The aim is to find the pressure at which the density of BP (zinc blende) reaches 3.041 g/cm³, within 0.007 g/cm³. Calculations with PBEsol in VASP are used to answer this. Only the settings 0, 2, 4, 6 and 8 GPa were available for the runs.

A first calculation at 0 GPa returns 3.003 g/cm³. At this point the result is too low. It is known that pressure raises the density. This points the search toward 4 GPa, where the value is 3.072 g/cm³.

A linear estimate from the last two results places the target near 2.2 GPa, so the next run is at 2 GPa, the closest available setting. It yields 3.038 g/cm³. That value is close enough to the target of 3.041 g/cm³, and no further runs are needed.